The question is at which biaxial strain in the (110) plane the maximum zone-centre phonon frequency without LO shift of GaCo (CsCl type) equals 229.35 cm⁻¹, to within 0.50 cm⁻¹. It is answered by PBE calculations carried out in VASP 6.6.1. Runs are available only at the following settings: 0, +1, +2 and +3 %.

Starting at +1 %, the result is 233.51 cm⁻¹. Result too high. To establish the direction, the next run is at 0 %: 229.55 cm⁻¹. This value lies within the tolerance around the target of 229.35 cm⁻¹, so the search stops here.